Among 12 crystals of space group P4/mmm, one with a Fermi velocity of 11.275 ×10⁵ m/s, within 0.300 ×10⁵ m/s, was sought. The Fermi velocity was calculated for one candidate at a time with GPAW at the revPBE level. Structural relaxation had been performed with PBE before the calculations reported here.

The following table lists the candidates together with their known mean atomic mass.

\begin{tabular}{lr}
\hline
candidate & mean atomic mass (u) \\
\hline
HfGeN2 & 69.8 \\
MnFeNi2 & 57.0 \\
ZnFe2Co & 59.0 \\
Nb2Cu & 83.1 \\
CuRu2 & 88.6 \\
Co2Cu & 60.5 \\
ZrHfN2 & 74.4 \\
GaFe2Co & 60.1 \\
Ta2Cu & 141.8 \\
AlFe2Co & 49.4 \\
InFe2Co & 71.4 \\
ZnPt & 130.2 \\
\hline
\end{tabular}

In earlier results for crystals of space group P4/mmm, candidates with a higher mean atomic mass mostly showed a higher Fermi velocity as well. The search is directed accordingly. A first calculation for ZnFe2Co gave 3.518 ×10⁵ m/s. A result below the target was obtained, so ZnPt was selected, having a higher mean atomic mass of 130.2 u. The calculation gave 11.364 ×10⁵ m/s. The target of 11.275 ×10⁵ m/s is thus met within the tolerance, and the search is concluded after two runs.